Matching a set minimum direct gap: survey of crystals of space group P1 that contain tellurium

We require a crystal, from 9 crystals of space group P1 that contain tellurium, whose minimum direct gap is 0.46 eV (tolerance 0.10 eV). Each candidate is calculated in turn with VASP 6.6.1 at the PBE level. For each candidate, the mean nearest-neighbour distance from previous calculations is tabulated below.

| candidate | mean nearest-neighbour distance (Å) |
|---|---|
| HgCdTe2 | 2.80 |
| Li3NbTe4O12 | 1.91 |
| Li3SbTe4O12 | 1.93 |
| ScAgTeS | 2.57 |
| GeSnSb4Te8 | 2.87 |
| GeSnTeSe | 2.75 |
| Li3VTe4O12 | 1.88 |
| Li3TaTe4O12 | 1.91 |
| Mg2Zn2TeSeS2 | 2.45 |

Among crystals of space group P1 that contain tellurium, a larger mean nearest-neighbour distance has generally gone with a smaller minimum direct gap in earlier results, and the search is steered accordingly.

The first candidate is ScAgTeS, with a minimum direct gap of 1.28 eV. Since the value is too high, the search moves to a larger mean nearest-neighbour distance and takes HgCdTe2 (2.80 Å), which yields 0.42 eV. This is the crystal sought, and the search ends after two runs.